In this part we want to find the pressure at which the density of InSb (zinc blende) reaches 5.6 g/cm³, within 0.1 g/cm³. To answer this we ran calculations with PBE in CP2K. The calculations could be done at 0, 2, 4, 6 and 8 GPa only.

The run at 8 GPa comes out at 6.2 g/cm³. So far the value is too high. We know that pressure raises the density, so the next step was 6 GPa, which gave 6.0 g/cm³. A straight line through the last two runs reaches the target at about 2.0 GPa. The nearest setting we can use is 2 GPa, and it gives 5.6 g/cm³. We stopped here, since this result is within the tolerance. In total the search took three runs.